Among 14 crystals of space group Pm-3n, one with a density within 0.6 g/cm³ of 9.7 g/cm³ is sought. Calculations with r2SCAN in the unnamed plane-wave code are run for one candidate at a time.

Already available for all candidates is the mean atomic mass, given in this table.

```
candidate  mean atomic mass (u)
Zr                         91.2
Ru                        101.1
Mo3Si                      79.0
BAs3                       58.9
VGe3                       67.2
Mo                         96.0
Ca3Ti                      42.0
Ti3Pt                      84.7
Ir                        192.2
Rb                         85.5
La                        138.9
Ta                        180.9
Sc                         45.0
Nb3Pb                     121.5
```

For crystals of space group Pm-3n, earlier results suggest that the density is mostly higher where the mean atomic mass is higher. Candidates are chosen with this in mind.

First in line is Ta, with a density of 16.2 g/cm³.

Since the value is above the target, a candidate with a lower mean atomic mass is chosen: Nb3Pb, at 121.5 u. Its result is 10.5 g/cm³.

Following a straight line through the previous two results, a mean atomic mass of about 113.2 u should hit the target. The candidate nearest to that is Ru (101.1 u), giving 12.1 g/cm³.

Contrary to the rule of thumb, Ru took the value further from the target. Clearly mean atomic mass does not decide everything, and the search continues. Since the value is above the target, a candidate with a lower mean atomic mass is chosen: Mo3Si, at 79.0 u. Its result is 9.0 g/cm³.

By a linear estimate from the last two results, the target corresponds to a mean atomic mass of about 84.0 u. Among those left, Ti3Pt is nearest with 84.7 u. It gives 8.9 g/cm³.

The result for Ti3Pt moved away from the target, against the rule of thumb, so mean atomic mass is not all that counts. The search goes on. Since the value is below the target, a candidate with a higher mean atomic mass is chosen: Mo, at 96.0 u. Its result is 10.0 g/cm³.

That makes it the crystal sought, and the search stops after six runs.